Out of 12 films that contain zinc, one with an electron affinity of 3.490 eV is wanted, within 0.080 eV. The electron affinity of each candidate is calculated separately, with PBEsol in VASP.

For each candidate, the band gap has been calculated before. These values are collected in the table below.

```
candidate            crystal structure                     film  band gap (eV)
Mg4ZnO5(110)                      C2/m                    8.5 Å           1.73
ZnGeO3(11-20)                      R-3                    7.5 Å           1.96
Zn2TeSe(11-20)                    P3m1                    8.3 Å           1.94
Zn3Hg2Te5(100)                   I-4m2                    8.8 Å           0.93
CdZnS2(110)                      I-42d                    6.0 Å           2.05
Mg5Zn5Te4Se6(11-20)                  –  10 Å, Te at the surface           2.21
MgZn2CdTe4(010)                     Cm                    6.6 Å           1.67
Zn3Cd2S5(11-20)                    R3m                    3.9 Å           2.60
Mg5ZnO6(010)                      Cmmm                    6.3 Å           2.28
MgZn2N2(10-11)                   P-3m1                   12.8 Å           0.34
MnZnCl2F2(100)                    Cmmm                   10.2 Å           0.77
ZnCd3HgTe5(010)                     Cm                    6.8 Å           1.36
```

In earlier results for films that contain zinc, the band gap and the electron affinity mostly move in opposite directions, so that a larger band gap tends to mean a smaller electron affinity. The candidates are picked with this in mind.

A first calculation for Zn3Hg2Te5(100) gives an electron affinity of 4.016 eV.

This is too high, so the next candidate has a larger band gap: ZnCd3HgTe5(010), whose band gap is 1.36 eV. It gives 3.802 eV.

A linear estimate from the last two results places the target near a band gap of 1.99 eV. The closest remaining candidate is ZnGeO3(11-20) (1.96 eV), which gives 5.272 eV.

Contrary to the rule of thumb, ZnGeO3(11-20) moved the result further from the target. This shows that the band gap is not all that matters. We continue. Since the value is too high, the next choice is Zn3Cd2S5(11-20), with a larger band gap of 2.60 eV. The result is 3.538 eV.

This crystal meets the requirement, and the search ends here.